# Finding the share of C replaced by B that gives Ti3NbC4 (Pmmm) the wanted lattice parameter c

We want to find the share of C replaced by B at which Ti3NbC4 (Pmmm) has a lattice parameter c of 6.127 Å, within 0.004 Å. The runs are done with PET-OMAD-S in UPET. Keep in mind that calculations are available only at 0, 6.25, 12.5 and 25 %, so the answer has to be one of these settings.

The first run, at 6.25 %, gives 6.142 Å. The value is above the target. With only one point we cannot yet tell the direction, so we try 12.5 %, which gives 6.159 Å. A straight line through the last two runs reaches the target at about 0.7 %. The nearest available setting is 0 %, which gives 6.127 Å. That is close enough to the target of 6.127 Å, and the search ends after three runs.